The pressure that gives Rh (fcc) a chosen lattice parameter a

At which pressure does the lattice parameter a of Rh (fcc) reach 3.7850 Å? A deviation of 0.0030 Å is allowed. The runs use r2SCAN in VASP. The settings at which a calculation may be performed are restricted to 0, 5, 10 and 15 GPa.

At 0 GPa, the first run yields 3.8045 Å. So far the result was too high. It is known that pressure usually shortens the lattice parameters. That pointed to 5 GPa as the next setting. The run gave 3.7830 Å. The result 3.7830 Å at 5 GPa is close enough to 3.7850 Å. It took two runs to get there.